This record addresses the following question: which of 14 crystals that contain cadmium has a formation energy of -0.438 eV/atom, within 0.020 eV/atom? The formation energy is calculated for one candidate at a time with PBEsol in VASP 6.6.1. The candidates and their known mean atomic mass are as follows.

| candidate | structure | mean atomic mass (u) |
|---|---|---|
| ZnCd3 | Immm | 100.7 |
| ZnCdPbSe3 | P3m1 | 103.7 |
| ZnCdSe2 | P3m1 | 83.9 |
| In2CdS4 | I-4 | 67.2 |
| CdHg3TeS3 | P3m1 | 117.2 |
| CdTiO3 | Imma | 41.7 |
| Na2Cd3Se2S2 | Cmm2 | 67.3 |
| Zn3Cd5Se4S4 | Cm | 75.1 |
| Cd3TeSe2 | Immm | 103.8 |
| BeCd5SeS5 | Cm | 67.5 |
| CdCuAgSiSe4 | I-4 | 78.5 |
| Cd3Pt3Sn2 | Pmm2 | 145.0 |
| Cd2HgS3 | P3m1 | 86.9 |
| Cd2Hg3Te4Se | C2 | 141.6 |

In earlier results for crystals that contain cadmium, the formation energy was mostly higher when the mean atomic mass was higher. This tendency is used to select among the candidates.

For Cd3TeSe2, the first crystal calculated, the formation energy is -0.384 eV/atom.

To bring the result down, a crystal with a lower mean atomic mass is chosen, namely ZnCdPbSe3 at 103.7 u, and it yields -0.448 eV/atom.

As the result falls within the tolerance, this crystal is the one the search was for.